My aim was to find the pressure for which the volume per atom of LiNbO3 (R-3) comes to 10.570 Å³ with an accuracy of 0.060 Å³. I did this with PBEsol in Quantum ESPRESSO. The settings available to me were 0, 4, 8 and 12 GPa, and no others.

I began with a run at 0 GPa, which gave 11.043 Å³.

Because pressure lowers the volume per atom, and my value was too high, I tried 8 GPa next and obtained 10.193 Å³.

From a linear estimate based on the last two runs, the target should be at about 4.5 GPa. I ran the closest available setting, 4 GPa, and got 10.566 Å³.

The result is within the tolerance, which ended the search after three runs.

The runs I made, listed in the same order as I did them, are shown in this table.

| pressure (GPa) | volume per atom (Å³) |
|---|---|
| 0 | 11.043 |
| 8 | 10.193 |
| 4 | 10.566 |